# Finding the biaxial strain in the (110) plane that gives RbHf2GaO6 (P4/mmm) a chosen band gap

At which biaxial strain in the (110) plane does the band gap of RbHf2GaO6 (P4/mmm) reach 3.980 eV, within 0.020 eV? Calculations with GLLB-SC in GPAW answer this. The structures come from an earlier relaxation with r2SCAN. The available settings are 0, +1.5, +3 and +4.5 %, and no others can be run.

A first run at 0 % gives 4.335 eV.

The result of the first run, taken at an end of the available settings, is too high. This leaves the settings on one side only. With +3 %, the calculation gives 4.094 eV.

A straight line through the last two points crosses the target at about +4.4 %. Of the available settings, +4.5 % is nearest. It gives 3.988 eV.

This is within the tolerance, and the search ends after three runs.